Search for ZnS (zinc blende): at what share of Zn replaced by Mg is the density equal to 3.064 g/cm³, within 0.100 g/cm³? Each run is an r2SCAN calculation in VASP. Runs are available only at 0, 25, 50, 75 and 100 %.

The first run is at 0 %. It gives 4.138 g/cm³.

The first run sat at an extreme setting and came out too high. That leaves settings on one side only. 50 % is next. It gives 3.033 g/cm³.

That is close enough to 3.064 g/cm³. Search done after two runs.

For exactly 3.064 g/cm³, interpolation between runs gives about 48.6 %.